**Screening crystals that contain gallium for a prescribed bulk modulus**

The aim is to find, among 9 crystals that contain gallium, a crystal whose bulk modulus equals 58.4 GPa to within 5.0 GPa. Candidates are evaluated successively by PET-MAD-S 1.6 calculations with UPET 0.3.1. The following table gives the volume per atom of the candidates, taken from previous calculations.

| candidate | volume per atom (Å³) |
|---|---|
| AlGaBiP (Pmm2) | 25.8 |
| GaIn4BN6 (Cm) | 12.6 |
| YSc4GaN6 (Cmmm) | 11.7 |
| AlGaAsN (Pmm2) | 16.1 |
| GaHgO2 (P6_3/mmc) | 13.0 |
| Li2MgGa (P6_3/mmc) | 18.9 |
| Al3GaSbAs2P (Amm2) | 23.8 |
| AlGa7Sb8 (Pmm2) | 29.0 |
| Al2GaAs3 (P3m1) | 22.9 |

For crystals that contain gallium, prior data suggest that the volume per atom and the bulk modulus move in opposite directions: a larger volume per atom mostly coincides with a lower bulk modulus. This relation is used to guide the search.

The first candidate is Al3GaSbAs2P, with a calculated bulk modulus of 65.1 GPa.

The value lies above the target. The next candidate, AlGaBiP, has a larger volume per atom of 25.8 Å³ and gives 57.2 GPa.

Its result meets the target of 58.4 GPa, so this is the crystal that was looked for.